# Finding the pressure at which AlCo (CsCl type) reaches a target elastic constant C12

For AlCo (CsCl type), we searched for the pressure yielding an elastic constant C12 of 154 GPa within 2 GPa, with each run calculated at the PBEsol level in Quantum ESPRESSO 7.5. Runs can be carried out only at 0, 3, 6, 9 and 12 GPa, with no intermediate settings.

We began at 12 GPa, which yields 180 GPa. With the first run placed at one end of the range of settings and its result too high, all remaining candidates lie on a single side. Among them, 9 GPa comes next, and it gives 170 GPa. A straight line through the last two runs reaches the target at about 4.2 GPa. The nearest available setting is 3 GPa, which gives 150 GPa. Since the target falls between the values at 3 GPa and 9 GPa, we chose 6 GPa, which lies in between, and obtained 160 GPa. Between the neighbouring settings 3 GPa and 6 GPa, the result passes through the target of 154 GPa, yet neither of them lies within the tolerance. The setting 3 GPa comes closest, giving 150 GPa, and a straight line between the two results reaches the target at about 4.2 GPa.